This part looks for the share of Sb replaced by As that gives Ga3InSb4 (Amm2) a density of 5.17 g/cm³, within 0.01 g/cm³. All runs use PBE in GPAW. The settings we can compute are limited to 0, 25, 50, 75 and 100 %.

At 100 %, the first run gives 5.11 g/cm³.
A first run at the outermost setting gave a value that was too low. The only way to go from there is toward the other end, so we tried 50 % next and got 5.25 g/cm³.
Drawing a straight line through the last two results puts the target at about 79 %. We run at 75 %, the closest setting available, and get 5.17 g/cm³.
This meets the target of 5.17 g/cm³ within the tolerance, so no further runs are needed.

To keep things easy to follow, all runs are collected below in the order they were done.

\begin{tabular}{lr}
\hline
share replaced (\%) & density (g/cm³) \\
\hline
100 & 5.11 \\
50 & 5.25 \\
75 & 5.17 \\
\hline
\end{tabular}